### Screening crystals of space group I422 for a given elastic constant C12

An elastic constant C12 of 39.00 GPa, within 4.00 GPa, is sought among 8 crystals of space group I422. Candidates are calculated one after another with MACE-MPA-0 in MACE.

The volume per atom of every candidate is known from earlier calculations. It is listed in the following table.

| candidate | volume per atom (Å³) |
|---|---|
| LiIn4Cu | 21.070 |
| In4CuPd | 20.491 |
| Zr4CoAu | 20.045 |
| MnFeSi4 | 12.547 |
| Sr4LiMg | 43.213 |
| Zr4CoAg | 20.023 |
| Na4MgAu | 29.050 |
| Zr4CoCu | 18.828 |

The search was guided by earlier results for crystals of space group I422. In these, the elastic constant C12 is mostly lower where the volume per atom is larger.

The search starts with Zr4CoCu. The result is 116.73 GPa.

The value is too high. The search moves to a larger volume per atom. Na4MgAu, with 29.050 Å³, gives 13.96 GPa.

The value is too low. The search moves to a smaller volume per atom. LiIn4Cu, with 21.070 Å³, gives 39.32 GPa.

The search ends with LiIn4Cu. Its value of 39.32 GPa meets the target.